Which pressure brings the lattice parameter a of CoPtO2 (R-3m) to 2.800 Å, within 0.001 Å? PBEsol calculations in Quantum ESPRESSO 7.5 give the answer. Runs are possible only at 0, 1.5, 3 and 4.5 GPa.

At 4.5 GPa, the first run gives 2.786 Å. The current result is too low. This points to 1.5 GPa, because pressure usually shortens the lattice parameters, and the run at 1.5 GPa gives 2.799 Å. This meets the target of 2.800 Å within tolerance, and no further runs are needed.